At which share of Co replaced by Ni does the density of states near the Fermi level of MnAlCo2 (Heusler) reach 0.670 states/eV per atom, within 0.020 states/eV per atom? Calculations with PBEsol in VASP answer this. Calculations are available only at the following settings: 0, 6.25, 12.5 and 25 %.

At 12.5 %, the first calculation gives 0.558 states/eV per atom. This is too low, and a single run does not show which way to go. So a second run is made at 25 %. It gives 0.516 states/eV per atom. The last step went the wrong way, so the next run is at 0 %, on the other side. It gives 0.718 states/eV per atom. If we draw a straight line through the last two results, it meets the target near 5.9 %. We run at 6.25 %, the closest setting available, and obtain 0.607 states/eV per atom. The search ends without a matching setting. Between 0 % and 6.25 %, which lie next to each other, the result passes through 0.670 states/eV per atom, but neither of them comes within the tolerance. Of the two, 0 % is closer, with 0.718 states/eV per atom. Interpolating linearly, the target would be reached at about 2.7 %.